Biaxial strain in the (001) plane needed for a given band gap in CaSiO3 (cubic perovskite)

Calculations with PBEsol, run in VASP, were used to find the biaxial strain in the (001) plane that brings the band gap of CaSiO3 (cubic perovskite) to 4.05 eV, allowing a deviation of 0.01 eV. For this question the available runs cover -2.25, -1.5, -0.75 and 0 % only.

The opening run is made at 0 % and comes out at 3.86 eV. The opening run sat at the end of the available range and fell short of the target. Only one direction is left to try, so −1.5 % follows, with a result of 4.05 eV. The value is close enough to the target of 4.05 eV, which ends the search after two runs.